Finding the share of Mo replaced by W at which HfTa2Mo3C6 (Pm) attains a chosen formation energy

Using PBE in CP2K 2026.2, I searched for the share of Mo replaced by W at which the calculated formation energy of HfTa2Mo3C6 (Pm) equals -0.3848 eV/atom to within 0.0020 eV/atom. Calculations can be carried out only at the following settings: 0, 33.3, 66.7 and 100 %.

The first run, at 33.3 %, gave -0.3905 eV/atom.

With the result below the target and no direction yet known, I tried 0 % next, which gave -0.3937 eV/atom.

A straight line through the last two runs reaches the target at about 93 %. The nearest available setting is 100 %, which gave -0.3735 eV/atom.

Since the results at 33.3 % and 100 % bracket the target, I chose 66.7 %, which lies between them. It gave -0.3795 eV/atom.

For the adjacent settings 33.3 % and 66.7 %, the results enclose -0.3848 eV/atom but remain outside the tolerance. I found the closest agreement for 66.7 %, with -0.3795 eV/atom. Linear interpolation between 33.3 % and 66.7 % suggests that the target corresponds to about 51 %.